Task: find which of 11 crystals of space group P-3 that contain oxygen has a band gap of 5.297 eV within 0.070 eV, calculating the band gap with r2SCAN in VASP 6.6.1 for one candidate at a time. Each candidate's volume per atom, taken from earlier calculations, is listed below.

```
candidate      volume per atom (Å³)
BaSr2Si6N2O12                13.088
K3NaTe2O6                    18.289
Na2TeO3                      14.992
KNa3Te2O6                    16.297
Ba3Si6N2O12                  13.814
K2TeO3                       20.090
Sr3Si6N2O12                  12.817
K3NaW2O6                     20.366
K3NaSe2O6                    17.099
Li14P2N6O3                    8.706
CaMg4PbS6O24                 12.560
```

For crystals of space group P-3 that contain oxygen, earlier results link a larger volume per atom mostly to a smaller band gap. The next candidate is picked accordingly.

For CaMg4PbS6O24, tried first, the band gap comes out at 5.614 eV. To come down, the search turns to a larger volume per atom: Ba3Si6N2O12 (volume per atom 13.814 Å³) yields 5.330 eV. This is the crystal sought. The search took two runs.